Target: an electron affinity of 6.8 eV, with a tolerance of 0.1 eV. Candidates: 8 films that contain fluorine. Each is calculated in turn with r2SCAN+rVV10 in the unnamed code. We start from the band gap of each candidate, known from earlier calculations:

| candidate | crystal structure | film | band gap (eV) |
|---|---|---|---|
| Cs2SiF6(110) | Fm-3m | 9.4 Å | 7.405 |
| CaF2(110) | fluorite | 20.7 Å | 6.486 |
| Cs2PtBr4F2(110) | – | 8 Å, F at the surface | 1.940 |
| Cs3AlF6(110) | Fm-3m | 6.5 Å | 5.719 |
| BaNiF6(11-20) | R-3m | 7.3 Å | 2.170 |
| SrGeF6(110) | Fm-3m | 8.9 Å | 5.522 |
| NaMgF3(001) | Pnma | 10.7 Å | 6.816 |
| CaClF(11-20) | P6_3/mmc | 7.9 Å | 6.115 |

The choice is guided by earlier results for films that contain fluorine, where a larger band gap mostly went along with a smaller electron affinity.

Candidate one: CaClF(11-20). Result: 1.2 eV. Because the result is too low, BaNiF6(11-20) is calculated next. Its band gap of 2.170 eV is smaller, and it yields 6.9 eV. That matches the target within the tolerance. This crystal is the one we were looking for.